### A search over biaxial strain in the (010) plane for a chosen band gap of ZnAl6SiN8 (Pm)

The aim was to find the biaxial strain in the (010) plane at which the band gap of ZnAl6SiN8 (Pm) reached 3.324 eV, within 0.010 eV. This was done with PBE calculations in VASP. The calculations were restricted to the settings -1.5, -0.75, 0, +0.75 and +1.5 %, and no other values were accessible.

The first run, at 0 %, gave 3.386 eV. Too high a value had been obtained, and with only one run the direction was unclear. At -0.75 %, the second run gave 3.432 eV. A straight line through the last two runs reached the target at about +1.01 %. The nearest available setting was +0.75 %, which gave 3.331 eV. This was within the tolerance, and the search ended there.